This part searches for a value of the strain along [010] under uniaxial stress that brings the density of Bi2Sb2Te5Se (Cm) to 7.14 g/cm³. Results within 0.01 g/cm³ count as a match. The method is PBE+D3(BJ), and the program is VASP 6.6.1. The calculations can only be done at 0, +1.5, +3 and +4.5 %.

A first run is made at 0 %. It gives 7.23 g/cm³.

So far the result is too high. Since stretching a crystal usually lowers its density, the next setting should be +1.5 %. The run with +1.5 % gives 7.20 g/cm³.

I drew a straight line through the last two results. It meets the target at about +4.5 %. The nearest setting is +4.5 %, which gives 7.14 g/cm³.

This value is close enough to 7.14 g/cm³. No further runs are needed.

Here are all the runs in the order they were carried out.

| strain (%) | density (g/cm³) |
|---|---|
| 0 | 7.23 |
| 1.5 | 7.20 |
| 4.5 | 7.14 |